The target is a formation energy of −2.6305 eV/atom, within 0.1000 eV/atom. There are 14 crystals of space group P4/mmm to choose from. Candidates are calculated one by one, using rev-vdW-DF2 in VASP. The table lists the mean atomic mass of each candidate. These values are already known.

| candidate | mean atomic mass (u) |
|---|---|
| SrFeCO2 | 37 |
| Sc2ZnGa | 56 |
| La2AlCoO6 | 46 |
| GaAgO2 | 52 |
| KGaO2 | 35 |
| Pb4SeS3 | 125 |
| Li2MgHgF6 | 35 |
| Al4Ni3Rh | 48 |
| ZnO | 41 |
| Ni4Cu5Pt | 75 |
| ZnSiF6 | 26 |
| CsGaO2 | 59 |
| InAg2Au | 132 |
| Ge2SeS | 64 |

Earlier results cover crystals of space group P4/mmm. In them, the formation energy is mostly higher where the mean atomic mass is higher. This helps decide which candidate to try.

1. The first candidate is GaAgO2. Its formation energy comes out at −0.8204 eV/atom.
2. The value is too high. The next crystal, ZnSiF6, has a lower mean atomic mass: 26 u. It gives −2.6203 eV/atom.

That is close enough to −2.6305 eV/atom. So this crystal is the answer. It took two runs.